The task is to find the biaxial strain in the (0001) plane at which CuSe (P6_3/mmc) has a volume per atom of 19.7 Å³, to within 0.1 Å³. The calculations use PET-OMAD-S in UPET 0.3.1. The data set covers the settings -2.4, -1.2, 0, +1.2 and +2.4 % and no others.

The first run, at 0 %, gives 19.4 Å³. Because stretching a crystal usually gives it more volume, a result that is too low tells us which side to search on. The next run uses +2.4 % and gives 20.1 Å³.

A straight line through the last two runs reaches the target at about +1.0 %. The nearest available setting is +1.2 %, which gives 19.7 Å³. This is within the tolerance, so the search ends here.